Finding the share of S replaced by As that gives MgS (wurtzite) the maximum gap near the Fermi level I want

To find the share of S replaced by As at which MgS (wurtzite) has a maximum gap near the Fermi level of 2.485 eV (within 0.006 eV), I ran a series of SCAN calculations with VASP. These calculations start from structures that had already been relaxed with r2SCAN. We can run the calculation at 0, 2.78, 4.17 and 6.25 % and at no other setting.

Starting at 4.17 %, the calculation yields 2.467 eV. This falls short of the target, but one point alone does not tell the direction, so the next run is at 6.25 %. It gives 2.461 eV. Since the value moved away from the target, 2.78 % on the opposite side comes next and gives 2.483 eV. That falls within the tolerance, so no further runs are needed.